Problem: for LiMg (WC type), which biaxial strain in the (10-10) plane brings the strain normal to the plane to -1.1 % within 0.1 %? Each trial is a CHGNet 0.3.0 calculation in the chgnet package. Only the settings -1.5, -0.75, +0.75 and +1.5 % can be used for runs.

The first run, at -1.5 %, gives 1.5 %. The value is too high. We know that a crystal that is stretched in a plane usually gets thinner across it, so -0.75 % is the setting to try, and it yields 0.7 %. A linear estimate gives about +0.94 %. The nearest setting that can be run is +0.75 %. It gives -0.7 %. The last two runs, joined by a straight line, meet the target at about +1.18 %. At +1.5 %, the nearest setting, the result is -1.4 %. The search ends without a match: +0.75 % and +1.5 % are neighbouring settings whose results bracket -1.1 %, yet both miss the tolerance. Closest is +1.5 % (-1.4 %). Linear interpolation places -1.1 % at about +1.18 %.